The question is at which biaxial strain in the (001) plane the band gap of Sn2PClO4 (Ama2) reaches 2.499 eV, within 0.004 eV. I answer it with PBEsol calculations in VASP 6.6.1. I can run the calculations at -1.6, -0.8, 0, +0.8 and +1.6 % and at no other settings.

I start at 0 % and get 2.479 eV. Too low so far, and one point does not show which way to move. A second run at +1.6 % gives 2.498 eV. That result is close enough to 2.499 eV, and the search ends after two runs.